# Which of the crystals that contain tin has the wanted formation energy

Question: which of 9 crystals that contain tin has a formation energy of 0.50 eV/atom, within 0.03 eV/atom? The formation energy is calculated with PET-OMat-S in UPET 0.3.1, one candidate at a time.

Mean nearest-neighbour distance for each candidate, from earlier calculations:

| candidate | mean nearest-neighbour distance (Å) |
|---|---|
| Si2Sn3C3 (P3m1) | 2.0796 |
| LuW6Sn6 (P6/mmm) | 2.8801 |
| Si3GeSn2C4 (P3m1) | 2.0322 |
| TiMnCo4Sn2 (P4/nmm) | 2.6083 |
| Si5Sn3 (R3m) | 2.5194 |
| YRu3SiSn (P-6m2) | 2.6390 |
| LaGe2Sn2 (P-3m1) | 2.8910 |
| SnGeSiC (P-4m2) | 2.2206 |
| CuAgAuSn (Pmmm) | 2.9108 |

For crystals that contain tin, earlier results indicate that the formation energy is mostly lower where the mean nearest-neighbour distance is larger. The search uses this to decide which candidate to try.

Starting with Si5Sn3 gives a formation energy of 0.16 eV/atom. Too low, so the search moves to a smaller mean nearest-neighbour distance. Si2Sn3C3 has 2.0796 Å and gives 0.61 eV/atom. Linear estimate: a mean nearest-neighbour distance of about 2.1871 Å. Nearest remaining candidate: SnGeSiC, with 2.2206 Å. Result: 0.49 eV/atom. This is the crystal searched for. The search ends.